The aim is to find the biaxial strain in the (0001) plane at which CaGaAgSb2 (P3m1) has an in-plane stress of 1.4 GPa, within 0.2 GPa. Each run is a PBEsol calculation in VASP. Only the settings -2, -1, +1 and +2 % are available for runs.

Starting at +1 % gives 0.8 GPa. The search moves to +2 %, because the value is too low and more stretching needs more tensile stress. At +2 % the result is 1.5 GPa.

This matches the target within tolerance. Two runs in total. By interpolation, the setting for exactly 1.4 GPa is about +1.86 %.